We look for the biaxial strain in the (010) plane at which the density of Li3PO4 (Pnma) equals 2.406 g/cm³, allowing a tolerance of 0.004 g/cm³. The answer comes from calculations with r2SCAN in the unnamed plane-wave code. Calculations are available only at the following settings: 0, +1, +2 and +3 %.

The search starts at 0 %, and the value there is 2.464 g/cm³. Because stretching a crystal usually lowers its density, a result that is too high tells us which side to search on. The next run uses +2 % and gives 2.408 g/cm³. The value is within the tolerance, which completes the search after two runs.